Finding the pressure at which LaAl3Au (I4mm) reaches a chosen density

The aim here is to find the pressure at which the density of LaAl3Au (I4mm) reaches 7.13 g/cm³, within 0.02 g/cm³. This is done with calculations using LDA in Quantum ESPRESSO. Only a fixed set of settings is available for the runs, namely 0, 1.5, 3 and 6 GPa.

A first run is made at 0 GPa, and it gives 6.94 g/cm³.

Because pressure raises the density, and the value at this point is too low, it makes sense to move to 3 GPa. This run gave 7.14 g/cm³. This meets the target of 7.13 g/cm³ within the tolerance, and the search ends.